## Finding the pressure at which NbCl3O (P4_2/mnm) reaches a target mean nearest-neighbour distance

We look for the pressure that brings the mean nearest-neighbour distance of NbCl3O (P4_2/mnm) to 2.1760 Å (tolerance 0.0009 Å), using rev-vdW-DF2 in VASP. Runs are possible only at 0, 1.5, 3 and 4.5 GPa.

Starting at 0 GPa, the calculation returns 2.1937 Å.

Because pressure usually brings the atoms closer together, a value that is too high calls for a step toward 1.5 GPa. That run yields 2.1870 Å.

A linear estimate places the target at about 4.0 GPa. Since 4.5 GPa is the nearest available setting, the next run uses it and gives 2.1757 Å.

This lies within the tolerance, so the search ends after three runs.